Strain along [010] under uniaxial stress as a control parameter for the density of Cs2Pb2Br3Cl3 (Pmmm)

For Cs2Pb2Br3Cl3 (Pmmm), the strain along [010] under uniaxial stress is sought at which the density comes to 4.43 g/cm³, with a tolerance of 0.01 g/cm³. Each run is a PBEsol calculation in GPAW. Calculations are available only at 0, +0.8, +1.6 and +2.4 %.

The initial run is made at 0 % and gives 4.50 g/cm³.

So far the value is too high. It is known that stretching a crystal usually lowers its density. The next run accordingly used +0.8 % and obtained 4.47 g/cm³.

A linear estimate from the last two runs places the target near +1.87 %. The closest setting that can be used is +1.6 %, and it yields 4.44 g/cm³.

This satisfies the tolerance around the target 4.43 g/cm³, and the search concludes after three runs.